We seek the biaxial strain in the (0001) plane at which TaNbV3Mn (R3m) has a density of 9.34 g/cm³, to within 0.02 g/cm³, and determine it with PET-MAD-S 1.6 calculations in UPET. We are restricted to the settings -2, -1, 0, +1 and +2 %, since these are the only ones for which calculations can be run.

A first calculation at 0 % yields 9.16 g/cm³. It helps here to recall that stretching a crystal usually lowers its density. The value obtained so far is too low, so the next run uses −1 %, on the side this indicates, and yields 9.26 g/cm³.

The last two runs, joined by a straight line, point to roughly −1.8 %. At −2 %, the nearest available setting, the result is 9.35 g/cm³. That is within the tolerance, and the search stops here.